The task here is to find the pressure at which NiH2O2 (P-3m1) has a lattice parameter c of 4.3892 Å, allowing 0.0040 Å either way. The calculations use r2SCAN+rVV10 in VASP. I can only run the calculation at the following settings: 0, 0.5, 1 and 2 GPa.

I start with a run at 0 GPa and obtain 4.4292 Å. My result is too high at this point. Since pressure usually shortens the lattice parameters, the next setting should be 1 GPa. It gives 4.3892 Å. The result is close enough to the target, so I end the search after two runs.